## The biaxial strain in the (100) plane at which Si2GeN4 (Pm) reaches a given band gap

At what biaxial strain in the (100) plane does the band gap of Si2GeN4 (Pm) come to 3.21 eV, within 0.05 eV? This is answered by calculations with PBE, carried out in GPAW. The settings covered by the runs are -1.2, 0, +1.2 and +2.4 %. No other settings can be checked with this data.

At 0 %, the first calculation gives 3.55 eV.

The result lies above the target. To learn which way to go, a second run is made at +1.2 %, giving 3.35 eV.

A linear estimate from the last two runs gives about +2.0 %. The next run is therefore at +2.4 %, the nearest available setting, and the result is 3.11 eV.

The results for +1.2 % and +2.4 % bracket the target of 3.21 eV. These are neighbouring settings, and neither gives a result inside the tolerance. The best available is +2.4 %, which gives 3.11 eV. Drawing a straight line between the two results, the target would be reached at about +1.9 %.